We want to know at what pressure the volume per atom of Al2FeRu (P4/mmm) comes to 12.59 Å³, give or take 0.03 Å³. To find out, we run PBE in VASP. The settings we are able to run are 0, 2, 4 and 6 GPa, and no others.

Our starting point is 0 GPa, with a result of 12.78 Å³. It helps to remember that pressure lowers the volume per atom. Our value is too high, so 4 GPa is the next setting on the right side, and it gives 12.51 Å³.

A linear estimate from the last two runs points to about 2.8 GPa. We take 2 GPa, the closest available setting, and get 12.64 Å³. The search ends without a match. The results for 2 GPa and 4 GPa, which sit next to each other, bracket the target of 12.59 Å³, yet both miss it by more than the tolerance. 2 GPa is closer, at 12.64 Å³, and a linear estimate puts the target at about 2.8 GPa.

Below is the full list of runs, kept in the order in which they were made.

| pressure (GPa) | volume per atom (Å³) |
|---|---|
| 0 | 12.78 |
| 4 | 12.51 |
| 2 | 12.64 |